### Finding a wanted ionisation energy among films with (010) faces

We search 10 films with (010) faces for an ionisation energy of 6.0 eV within 0.1 eV, computing one candidate at a time with revPBE in GPAW 26.7.0. The structures come from an earlier relaxation with PBEsol, not with the method used here. Earlier calculations give the band gap for every candidate. We collect these values in the following table.

```
candidate           crystal structure    film  band gap (eV)
ZrHfO4(010)                      Pmmn   7.1 Å          3.553
AlGa3As2P2(010)                    Cm   9.8 Å          0.896
Na2CuF4(010)                   P2_1/c  13.8 Å          1.137
Li2AgCl3(010)                    Immm   7.9 Å          3.153
Si2GeN4(010)                   P2_1/m   5.9 Å          1.730
Al3SbAsP(010)                      Cm   8.2 Å          1.088
Al3Ga2AsP4(010)                    Cm   7.8 Å          1.316
Sc2GaN3(010)                     Immm   4.5 Å          1.338
Ge3Sn3Te3SeS2(010)                 Cm   6.2 Å          0.602
TiGeO4(010)                      Cmmm  12.9 Å          1.433
```

Among films with (010) faces, those with a larger band gap mostly have a higher ionisation energy in earlier results, and this guides our choice.

For Na2CuF4(010), the first candidate, you obtain 5.1 eV. Since the value falls short of the target, Si2GeN4(010) comes next, with a larger band gap of 1.730 eV. It gives 6.0 eV. The value is close enough to 6.0 eV, so this crystal is the answer.